### A target refractive index among crystals that contain silicon

The search covers 11 crystals that contain silicon and looks for a refractive index of 1.5, allowing 0.1. Candidates are calculated singly with PBEsol, using the unnamed code.

The table below lists the minimum direct gap of each candidate, as known from earlier calculations.

| candidate | structure | minimum direct gap (eV) |
|---|---|---|
| ZrSiO4 | P2_1/c | 2.7 |
| ThSiO4 | I4_1/amd | 5.1 |
| Sr2SiGeN4 | I-4 | 3.5 |
| BeAl2SiN4 | I-42m | 3.3 |
| Zr3Si3N8 | P-6 | 2.1 |
| AlAgSiS4 | I-4 | 3.0 |
| ZrSi4GeN8 | Pm | 2.6 |
| SiO2 | I-42d | 5.8 |
| Si3N4 | I-43d | 4.1 |
| TiSiC2 | R3m | 1.4 |
| Mg2SiGeO6 | C2/m | 3.6 |

For crystals that contain silicon, a larger minimum direct gap has mostly been found together with a lower refractive index in earlier results. The search uses this to decide which candidate to calculate next. The search starts with ZrSi4GeN8, and the calculation gives 2.3. This is too high, so the next candidate should have a larger minimum direct gap. The choice is Si3N4, whose minimum direct gap is 4.1 eV, and it gives 2.2. With the last result too high, SiO2 is chosen next for its larger minimum direct gap of 5.8 eV. Its calculation gives 1.5. Since the result lies within the tolerance around the target of 1.5, this crystal is the one sought, and the search is complete.